The task: find one of 11 crystals that contain silicon whose Debye temperature is 758 K, within 20 K. We calculate candidates one by one with SevenNet-0 in SevenNet 0.13.0. Here is the mean nearest-neighbour distance of each candidate, as known from earlier calculations.

| candidate | structure | mean nearest-neighbour distance (Å) |
|---|---|---|
| Lu3Si5N9O | Pbcm | 1.81 |
| Si5SnC6 | C2 | 1.92 |
| ZrHfSi4 | C2/m | 2.57 |
| ZrTaSi2Ge2 | C2 | 2.66 |
| SiGe2SnO8 | P-1 | 1.86 |
| NbSi7C8 | P3m1 | 1.90 |
| SiGeSn2O8 | Immm | 1.88 |
| Zr3Co3SiGe2 | P-6 | 2.54 |
| TaNbSiC | R3m | 2.33 |
| Pd3PtSi8 | Pm-3m | 2.52 |
| W2MoSi5Ge | Cm | 2.62 |

For crystals that contain silicon, earlier results link the two properties: when the mean nearest-neighbour distance is larger, the Debye temperature is mostly lower. We choose candidates with this in mind.

W2MoSi5Ge goes first. It gives 359 K. The result lies below the target. The next candidate needs a smaller mean nearest-neighbour distance. We take NbSi7C8 (1.90 Å) and get 804 K. The linear estimate gives a mean nearest-neighbour distance of about 1.97 Å. Of the crystals left, Si5SnC6 lies nearest, at 1.92 Å. We get 771 K. This is the crystal we are looking for, so the search ends.